For ZrHf (Cmmm) we ask which pressure gives a density of 10.49 g/cm³ within 0.03 g/cm³. The answer comes from a series of PET-OMAD-S calculations carried out in UPET 0.3.1. Our choice is restricted to 0, 1.5, 3 and 4.5 GPa, because these are the only settings at which a run can be done.

We start at 0 GPa and obtain 10.32 g/cm³. At this point the value is too low. Recall that pressure raises the density. Following this, we move to 1.5 GPa, which gives 10.50 g/cm³.

With this, we are within the tolerance of the target, and no further runs are needed. If we interpolate between the runs, the value of exactly 10.49 g/cm³ falls at about 1.42 GPa.